## On the strain along [1-100] under uniaxial stress required for a given minimum direct gap in Zn3Cd2Te4Se (R3m)

This page records a search for the strain along [1-100] under uniaxial stress that brings the minimum direct gap of Zn3Cd2Te4Se (R3m) to 0.48 eV (tolerance 0.01 eV), using PBEsol as implemented in VASP 6.6.1. The setting may take the values -2.4, -1.6, -0.8 and 0 % and no others.

The search begins at -2.4 %, where the result is 0.41 eV. The value from the first run, taken at an end of the range, was too low. Since the search cannot go further in that direction, it proceeds to -0.8 %, where the value is 0.48 eV. This value meets the target within the tolerance, and the search is therefore complete.